**Screening crystals that contain tin for a target longitudinal speed of sound**

Worked exercise: from a list of 13 crystals that contain tin, identify one with a longitudinal speed of sound of 2.9 km/s, give or take 0.2 km/s. The calculations use PBE in VASP 6.6.1 and are done one by one. The following table lists the volume per atom of the candidates, as found in earlier calculations.

\begin{tabular}{lr}
\hline
candidate & volume per atom (Å³) \\
\hline
RbSnBr3 (cubic perovskite) & 40.36 \\
Rb2SnF6 (P-3m1) & 18.23 \\
Mg2SiSnN4 (I-4) & 12.47 \\
SnC (rock salt) & 13.82 \\
SnO2 (P4\_2/mnm) & 12.62 \\
Si3Sn (P3m1) & 23.93 \\
CdSnF4 (R-3m) & 15.33 \\
ZnSnCl6 (R-3) & 24.46 \\
Sr2HfSnO6 (P4/m) & 13.86 \\
Cd2SnO4 (spinel) & 14.50 \\
CaSnO3 (R-3) & 13.87 \\
SnCO4 (I-4) & 13.14 \\
Si5SnC6 (P3m1) & 11.42 \\
\hline
\end{tabular}

Earlier results for crystals that contain tin show that those with a larger volume per atom mostly have a lower longitudinal speed of sound. We use this to guide the choice.

Starting with SnC, the calculation gives 5.8 km/s. To bring the value down, we move to ZnSnCl6, whose volume per atom of 24.46 Å³ is larger. Its result is 3.6 km/s. That is too high, so we turn to a crystal with a larger volume per atom: RbSnBr3, whose volume per atom is 40.36 Å³. It gives 2.9 km/s. That matches the target of 2.9 km/s, so this crystal is the one sought.